For HfPbSO2 (P4/mmm) we ask which pressure gives a band gap of 1.43 eV within 0.01 eV. The answer comes from a series of SCAN calculations carried out in VASP. Before these calculations, the structures had been relaxed with LDA, which is not the method used for the values here. The available settings are 0, 3, 6, 9 and 12 GPa, and no others can be used for a run.

We start at 0 GPa and obtain 1.57 eV. The first run used a setting at one end of the range, and its value came out too high. That leaves only settings on one side, so the next run uses 6 GPa, which gives 1.48 eV. A straight line through the last two runs reaches the target at about 9.3 GPa. The nearest setting available is 9 GPa, and it gives 1.43 eV. Since this lies within the tolerance, we stop here.